Target: a lattice parameter c of 6.721 Å, within 0.070 Å. Candidates: 9 crystals of space group Pna2_1. Method: LDA in SIESTA 5.4.2, one candidate per run.

The table lists the known mean atomic mass of each candidate.

```
candidate  mean atomic mass (u)
LiInSe2                    69.9
InAlN2                     42.5
ZnSnN2                     53.0
CdTiO3                     41.7
LiGaO2                     27.2
ZnSiN2                     30.4
LiAlSe2                    48.0
MgSiAs2                    50.6
LiGaSe2                    58.7
```

For crystals of space group Pna2_1, earlier results show mean atomic mass and lattice parameter c mostly rising together. A higher mean atomic mass therefore points to a larger lattice parameter c.

1. For MgSiAs2, the first candidate, the lattice parameter c comes out as 6.554 Å.
2. This is too low, so the next candidate has a higher mean atomic mass: ZnSnN2, at 53.0 u. It gives 5.439 Å.
3. For ZnSnN2, the result moved away from the target. The mean atomic mass is only a rough guide, and another candidate comes next. A higher mean atomic mass should raise the result, so LiInSe2 (69.9 u) follows and gives 6.754 Å.

This crystal is the one sought, and the search ends.